The task is to find the thickness of a film with (11-20) faces at which Mg4TeSeS2 (P3m1) has a mean nearest-neighbour distance of 2.429 Å. A deviation of 0.002 Å is allowed. Each run uses PET-MAD-S 1.6 in UPET. Only a fixed set of settings is available. These are 4.2, 6.3, 8.4 and 10.5 Å.

We start at 8.4 Å. The result is 2.459 Å. The result is above the target. We do not yet know the direction. A second run at 10.5 Å gives 2.469 Å. The last step went the wrong way. So the next run is at 6.3 Å, on the other side. It gives 2.455 Å. We moved toward the target but did not reach it. We continue to 4.2 Å. This gives 2.430 Å. This value is close enough to the target. No further runs are needed.